The question here is the biaxial strain in the (001) plane at which the density of Ti2N (rutile) comes to 4.949 g/cm³, within 0.010 g/cm³. It is answered by calculations with LDA in SIESTA 5.4.2. Calculations can be done at 0, +1.2, +2.4 and +3.6 % and at no other setting.

The search begins at 0 %, with a result of 5.131 g/cm³. It is known that stretching a crystal usually lowers its density. With the current value too high, the search continues at +2.4 %, which yields 4.946 g/cm³.

This agrees with 4.949 g/cm³ to within the tolerance, and the search is complete. By interpolation between the runs, exactly 4.949 g/cm³ corresponds to about +2.36 %.